Target: a density of states near the Fermi level of 0.31 states/eV per atom, within 0.03 states/eV per atom, from a pool of 16 crystals of space group R3m. Each run covers one candidate, using PBEsol in VASP.

Earlier calculations give the volume per atom of each candidate, listed below.

| candidate | volume per atom (Å³) |
|---|---|
| NbVCN | 9.78 |
| ZrCrCN | 10.40 |
| MgSiAsP | 22.19 |
| LaLuBiSb | 31.02 |
| CdCuS2 | 20.52 |
| Si3GeSn2C4 | 14.39 |
| Hg4SnTe4Se | 26.94 |
| Co2NiAg | 12.06 |
| MnFeSO | 11.73 |
| Cu3AsSe3S | 18.93 |
| In3Au2Sb | 23.93 |
| Ti3V2CN4 | 9.04 |
| Li3Ti2Ir3B | 12.60 |
| CdSnBiSb | 35.64 |
| TiTaAl3Ni3 | 13.45 |
| HfTiSi | 18.57 |

The choice is guided by earlier results for crystals of space group R3m: where the volume per atom is larger, the density of states near the Fermi level is mostly lower.

Starting from NbVCN, the calculated density of states near the Fermi level is 0.42 states/eV per atom.

Above target, so we choose a larger volume per atom. TiTaAl3Ni3 (13.45 Å³) gives 0.32 states/eV per atom.

That matches the target of 0.31 states/eV per atom, and the search among crystals stops here.